### Locating a required density among crystals of space group P4/nmm that contain fluorine

Among 13 crystals of space group P4/nmm that contain fluorine, we seek a density of 6.09 g/cm³, within 0.09 g/cm³. Each trial is one PBE calculation in VASP 6.6.1. The table below lists the mean atomic mass of each candidate, known in advance.

```
candidate  mean atomic mass (u)
AgPbOF                    87.52
BaIF                      94.41
BaBrF                     78.74
SnClF                     57.72
BaZnPF                    63.17
SrAgOF                    57.62
PbClF                     87.22
BaCdSbF                   97.62
PbIF                     117.70
SrAgSeF                   73.36
BaClF                     63.93
LaOF                      57.97
BaNiSbF                   84.20
```

For crystals of space group P4/nmm that contain fluorine, earlier results show that those with a higher mean atomic mass mostly have a higher density, so the choice follows mean atomic mass. Candidate 1 is LaOF, which gives 5.89 g/cm³. Since the value is too low, BaZnPF follows, its mean atomic mass being higher at 63.17 u. It yields 5.07 g/cm³. The value for BaZnPF is further off than before, against the rule of thumb. Mean atomic mass is not all that matters, and the search continues. Since the value is too low, BaNiSbF follows, its mean atomic mass being higher at 84.20 u. It yields 6.17 g/cm³. The search ends here: this crystal is the one sought, after three runs.